For SiO2 (I-42d), the biaxial strain in the (110) plane is to be found at which the minimum direct gap equals 6.120 eV to within 0.010 eV. The question is answered by calculations with PBEsol, using Quantum ESPRESSO 7.5. No settings other than -4.5, -3, -1.5 and 0 % were considered in the calculations.

At 0 %, the first run yields 5.873 eV. The extreme setting used first gave too low a value. Consequently, only the settings on one side were left to be tried, and the run with −1.5 % followed, yielding 5.961 eV. By a linear estimate from the last two runs, the target lies at about −4.2 %. The run is made at the nearest available setting, −4.5 %, and gives 6.124 eV. This value lies within the tolerance, so the search was concluded after three runs.

The runs are summarized in the following table in the order in which they were made.

```
strain (%),minimum direct gap (eV)
0,5.873
-1.5,5.961
-4.5,6.124
```